Using r2SCAN+D3(BJ) in the unnamed code, the minimum direct gap is calculated for candidates from 13 crystals of space group I-4 in turn until one lies within 0.100 eV of 2.821 eV. The following values of the volume per atom come from earlier calculations on the candidates.

```
candidate   volume per atom (Å³)
Sc2TaVO8                   10.58
NbAsS4                     25.77
NbInS4                     26.54
Ga2CdTe4                   32.01
Sr2SiGeN4                  13.53
NbSbS4                     28.07
ScNbS4                     26.99
Mg2SiGeN4                  11.00
Ba2SiGeN4                  14.92
Zn2GeSnAs4                 23.52
LiIn2AgSe4                 26.66
Ca2SiGeN4                  12.36
Cd2SiGeN4                  12.26
```

The candidates are crystals of space group I-4. For such crystals of space group I-4, earlier results link a larger volume per atom with a smaller minimum direct gap in most cases. The choice relies on this link.

1. The search starts with ScNbS4, which gives 2.332 eV.
2. To bring the value up, Zn2GeSnAs4 is calculated next, with a smaller volume per atom of 23.52 Å³. It yields 0.570 eV.
3. Contrary to the expected trend, Zn2GeSnAs4 moved the value away from the target. The volume per atom is therefore not the only factor, and the search goes on. Since the value is below the target, a crystal with a smaller volume per atom is chosen next. This is Sc2TaVO8 (10.58 Å³), which gives 2.874 eV.

This crystal is the one that was looked for, and the search ends here.